**Finding the share of Sc replaced by Al that gives ScN (rock salt) a chosen maximum zone-centre vibration frequency**

Our task is to find the share of Sc replaced by Al at which ScN (rock salt) has a maximum zone-centre vibration frequency of 580.5 cm⁻¹, within 30.0 cm⁻¹. Calculations with SevenNet-0, run in SevenNet, will answer it. Only the settings 0, 25, 50, 75 and 100 % are open to calculation, and no values in between can be tried.

Our first calculation is made at 100 %. It gives 713.5 cm⁻¹. An extreme setting was used first, and it produced a value above what we want. The search can only go one way from there. The next run, with 50 %, gives 647.3 cm⁻¹.

We moved in the right direction, but too little. The next run, further on at 25 %, gives 518.3 cm⁻¹. Between 25 % and 50 % the result passes 580.5 cm⁻¹, but there is no setting in between to try, and neither end lies close enough. We report 25 % as the closest, with 518.3 cm⁻¹. A linear estimate places the target near 37 %.